**Solution: choosing the pressure that gives H17C20N2ClO4 (P1) its wanted minimum direct gap**

Using LDA in CP2K, runs at several settings of pressure are made until the minimum direct gap of H17C20N2ClO4 (P1) lies within 0.01 eV of 2.98 eV. All structures come from an earlier relaxation with rVV10, a different method. Only the following settings are available: 0, 1.5, 3 and 4.5 GPa.

At 0 GPa, the first run gives 3.11 eV.

Result of the first run: too high, at an extreme setting. That leaves the settings on one side only. Next: 1.5 GPa, which gives 2.98 eV. Here the result meets the target of 2.98 eV within the tolerance, and the search is finished.